# A wanted lattice parameter a for LiZnP (half-Heusler) by adjusting the pressure

Sought: the pressure that brings the lattice parameter a of LiZnP (half-Heusler) to 5.47 Å, within 0.01 Å. Each run uses LDA in ABINIT. The choice is limited to 0, 3, 6, 9 and 12 GPa, since calculations are possible at these settings and at no others.

Starting at 0 GPa, the result is 5.60 Å. It is known that pressure usually shortens the lattice parameters. Because the current value is too high, the next run used 6 GPa and obtained 5.47 Å. Since the result is within the tolerance, the search ends.